# Among crystals of three elements: finding a crystal with a given effective electron mass

Among 13 crystals of three elements, we looked for one with an effective electron mass of 0.29 mₑ, within 0.02 mₑ. The effective electron mass was calculated with rev-vdW-DF2 in Quantum ESPRESSO, candidate by candidate. The table shows the minimum direct gap of the candidates, as found in earlier calculations.

| candidate | structure | minimum direct gap (eV) |
|---|---|---|
| Ge2NF | Aem2 | 0.67 |
| PtSn2S6 | C2/m | 1.41 |
| SnPbCl4 | C2/m | 2.70 |
| ZnSn3O4 | R3m | 1.48 |
| WMoO4 | P-3m1 | 1.24 |
| W4SeS7 | P3m1 | 1.37 |
| ZnSnO2 | Cm | 2.10 |
| SnPbO3 | P4mm | 1.93 |
| BePbF4 | Pnma | 5.21 |
| Ge2Bi2Se5 | P-3m1 | 0.32 |
| SnICl | Pnma | 2.42 |
| SnPb3I8 | P3m1 | 1.94 |
| BiSCl | Pnma | 1.83 |

Earlier results for crystals of three elements showed a pattern. Those with a larger minimum direct gap mostly had a larger effective electron mass. This guided the choice.

The search began with SnPb3I8, which gave 0.35 mₑ. Too high. The next candidate needed a smaller minimum direct gap. ZnSn3O4 had 1.48 eV and gave 0.63 mₑ. This time the rule of thumb failed. ZnSn3O4 was further from the target. So minimum direct gap was not all that counted, and we continued. To bring the result down, Ge2Bi2Se5 is calculated next, with a smaller minimum direct gap of 0.32 eV. It gives 0.14 mₑ. We drew a straight line through the last two results. It reached the target at a minimum direct gap of about 0.68 eV. The closest remaining candidate was Ge2NF (0.67 eV). It gave 0.30 mₑ. That was within the tolerance, so this crystal was the one sought. No more crystals were tried.